PBE calculations in CP2K, one candidate at a time, are used to find which of 12 films with (100) faces has an ionisation energy of 7.0 eV to within 0.1 eV. Before the calculations, each structure was relaxed using PBEsol.

From earlier calculations, the band gap of each candidate is known:

```
candidate	crystal structure	film	band gap (eV)
YTaO4(100)	P2_1	10.2 Å	3.028
ZrO2(100)	–	10 Å, O at the surface	3.606
ZrTiO4(100)	C2/m	12.2 Å	3.367
Y2Sc3N5(100)	–	10 Å, Y at the surface	0.279
Sn4PbSe5(100)	I4/mmm	8.5 Å	0.694
LaAgSO(100)	P4/nmm	8.1 Å	1.292
HfGeO4(100)	Cmmm	6.5 Å	1.629
SiGe(100)	I-4m2	3.9 Å, H-capped	2.093
LaYV2O8(100)	I-4m2	10.9 Å	2.785
Si2GeC(100)	Pmn2_1	8.4 Å	0.352
AlIn2Cu3O6(100)	C2/m	15.2 Å	0.384
LaNbSi2O8(100)	I-4m2	10.3 Å	2.428
```

The choice of candidates follows a trend seen earlier for films with (100) faces. Those with a larger band gap mostly have a higher ionisation energy.

1. First candidate: Sn4PbSe5(100), ionisation energy 4.5 eV.
2. Too low. LaNbSi2O8(100), whose band gap is 2.428 eV, is larger in band gap and gives 7.0 eV.

This crystal is the one that was looked for, and the search ends.